Adjusting pressure to bring FeCoNiPt (Pmmm) to a target volume per atom

I search for the pressure that gives FeCoNiPt (Pmmm) a volume per atom of 12.56 Å³ (tolerance 0.02 Å³), calculating with MACE-MPA-0 in MACE 0.3.16. The settings available to me are 0, 1.5, 3, 4.5 and 6 GPa, and no others.

First run at 4.5 GPa: 12.34 Å³.

The value so far is too low. Since pressure lowers the volume per atom, I moved to 3 GPa, which gives 12.43 Å³.

From a straight line through the last two runs the target should lie at about 0.8 GPa. At 1.5 GPa, the closest I can use, I get 12.51 Å³.

Taking the last two points as a straight line puts the target at roughly 0.6 GPa, so I go to 0 GPa, the nearest setting. It gives 12.60 Å³.

Search finished with no setting inside the tolerance. 0 GPa and 1.5 GPa sit next to each other and their results enclose 12.56 Å³. The better of the two is 0 GPa, giving 12.60 Å³. A straight line through both results crosses 12.56 Å³ at about 0.7 GPa.